At which pressure does the band gap of H2C5S2N2 (P2_1/c) come to 1.438 eV, within 0.020 eV? We answer this with v2-sregTM calculations in VASP 6.6.1. Before these calculations, all structures were relaxed with HSE06+D3. Calculations are only available at the following settings: 0, 2, 4 and 6 GPa.

We start at 0 GPa, which gives 1.869 eV. A first run at the outermost setting gave a value that was too high. The only way to go from there is toward the other end, so we tried 2 GPa next and got 1.704 eV. Drawing a straight line through the last two results puts the target at about 5.2 GPa. We run at 6 GPa, the closest setting available, and get 1.450 eV. This meets the target of 1.438 eV within the tolerance, so no further runs are needed.

The table below lists every run from this section in the order it was carried out.

| pressure (GPa) | band gap (eV) |
|---|---|
| 0 | 1.869 |
| 2 | 1.704 |
| 6 | 1.450 |